Which biaxial strain in the (0001) plane brings Ta2V3Si (P6_3/mmc) to the wanted density?

Our target is a density of 10.012 g/cm³ for Ta2V3Si (P6_3/mmc), within 0.020 g/cm³. We vary the biaxial strain in the (0001) plane and calculate each setting with PBE in VASP. At present the workflow accepts just the settings 0, +1.5, +3 and +4.5 %.

We start at 0 % and get 10.177 g/cm³.
The current value is too high, and stretching a crystal usually lowers its density. The next run therefore uses +1.5 % and returns 10.002 g/cm³.
The value is close enough to 10.012 g/cm³, so no further runs follow.